The question is which biaxial strain in the (0001) plane brings the volume per atom of SiC (P6_3mc) to 10.92 Å³, within 0.04 Å³. Calculations with Tersoff in LAMMPS answer it. The available settings are 0, +1.5, +3 and +4.5 %. No others can be run.

Run one is at 0 %. It gives 10.36 Å³.

So far the result is too low. Since stretching a crystal usually gives it more volume, the next setting is +3 %. It gave 10.92 Å³. The result lies within the tolerance. No further runs are needed.